## Searching copper-doped crystals for a given substitution energy

Among 16 copper-doped crystals, we are looking for one with a substitution energy of 1.30 eV, within 0.20 eV. We compute the substitution energy for one crystal after another, using PET-OMat-S in UPET 0.3.1.

Each candidate's distance to the site's neighbours is already known from earlier calculations, and the table collects them:

| candidate | crystal structure | defect | mean distance to neighbours (Å) |
|---|---|---|---|
| CoRh | R-3m | Cu-doped, cell of 32 atoms | 2.6545 |
| GeO2 | Pbcn | Cu-doped, cell of 24 atoms | 1.9753 |
| MgScB4 | Pmmm | Cu-doped, cell of 24 atoms | 2.5018 |
| MgPd5P | P4/mmm | Cu-doped, cell of 28 atoms | 2.7934 |
| Mg2ZnCdO4 | P4/mmm | Cu-doped, cell of 32 atoms | 2.2691 |
| Al6Ag | C2/m | Cu-doped, cell of 28 atoms | 2.8141 |
| MgHgS2 | Cm | Cu-doped, cell of 32 atoms | 2.3246 |
| AlAg6Sn | Pmm2 | Cu-doped, cell of 32 atoms | 2.8895 |
| ZnO | rock salt | Cu-doped, cell of 32 atoms | 2.1689 |
| Mg2Zn4Se3S3 | P3m1 | Cu-doped, cell of 36 atoms | 2.3960 |
| SrZn2Sb2 | P-3m1 | Cu-doped, cell of 30 atoms | 2.7153 |
| Au | fcc | Cu-doped, cell of 27 atoms | 2.8850 |
| Mg2ZnAg | Heusler | Cu-doped, cell of 32 atoms | 2.8000 |
| CdZnS2 | R3m | Cu-doped, cell of 28 atoms | 2.3626 |
| Ta3Au | Pm-3n | Cu-doped, cell of 32 atoms | 2.8569 |
| LaRuSi | P4/nmm | Cu-doped, cell of 24 atoms | 2.4851 |

For copper-doped crystals, earlier results suggest that a larger distance to the site's neighbours mostly goes with a lower substitution energy. That tells us which candidate to try.

We start with Cu-doped MgHgS2, and its substitution energy comes out as 2.86 eV.

The result exceeds the target, so a larger distance to the site's neighbours is needed. Cu-doped CoRh has 2.6545 Å and gives 0.06 eV.

A straight line through the two latest results crosses the target at a distance to the site's neighbours of about 2.5084 Å. So we pick Cu-doped MgScB4, with 2.5018 Å, and get 1.32 eV.

This result is close enough to 1.30 eV, which makes it the crystal we were after.